Which of the crystals with the wurtzite structure has the wanted band gap

Which of 16 crystals with the wurtzite structure has a band gap of 7.286 eV, to within 0.200 eV? I answer it with PBEsol in FLEUR, one candidate after another. The geometries are those relaxed with PBE, a separate step with another method. The mean atomic mass is known for all candidates, as listed below.

```
candidate  mean atomic mass (u)
ZnSe                         72
CdSe                         96
HgSe                        140
CuH                          32
CuBr                         72
HfN                          96
GeSn                         96
SnC                          65
VN                           32
InN                          64
BeSe                         44
LiCl                         21
BeO                          13
BP                           21
CuI                          95
InSb                        118
```

For crystals with the wurtzite structure, earlier results show the band gap mostly falling as the mean atomic mass rises. I use this to pick the next candidate.

For CuH, the first candidate, the band gap comes out at 0.502 eV. Too low, so I move to a lower mean atomic mass. BeO has 13 u and comes out at 7.277 eV. This meets the target 7.286 eV within the tolerance, and the search ends with this crystal.